This search looks for a minimum direct gap of 5.747 eV, within 0.200 eV, among 13 crystals that contain caesium. Each candidate is calculated in turn with HSE06@PBE in GPAW. All structures had been relaxed with PBE before these calculations.

The following table gives the known mean atomic mass for all candidates.

| candidate | mean atomic mass (u) |
|---|---|
| CsPH2O4 (P2_1) | 28.7 |
| Cs2Cd2Br3Cl3 (P-6m2) | 83.7 |
| Cs2CaSnBr6 (P4/mmm) | 90.4 |
| Cs2Pb2I3F3 (Pmm2) | 111.8 |
| Cs2GaTlI3F3 (R3m) | 97.8 |
| CsBiP2Se6 (P2_1) | 87.8 |
| Cs2PbF6 (Fm-3m) | 65.2 |
| CsAgF2 (P4/mmm) | 69.7 |
| Cs6InAs3 (P2_1/m) | 113.7 |
| CsBaBr3 (Pnma) | 102.0 |
| Cs2PbO3 (Cmc2_1) | 86.8 |
| CsHSO4 (P2_1/c) | 32.9 |
| CsRbMg2I6 (P-6m2) | 102.8 |

Previous results on crystals that contain caesium indicate that the minimum direct gap is mostly smaller where the mean atomic mass is higher. The search relies on this trend.

1. We compute Cs2CaSnBr6 first and obtain 1.804 eV.
2. The result is too low. We therefore pick a crystal with a lower mean atomic mass: CsHSO4, at 32.9 u. It gives 7.197 eV.
3. Since the value is above the target, we try Cs2PbF6, with a higher mean atomic mass of 65.2 u. This gives 5.571 eV.

This crystal is therefore the one sought, and the search ends.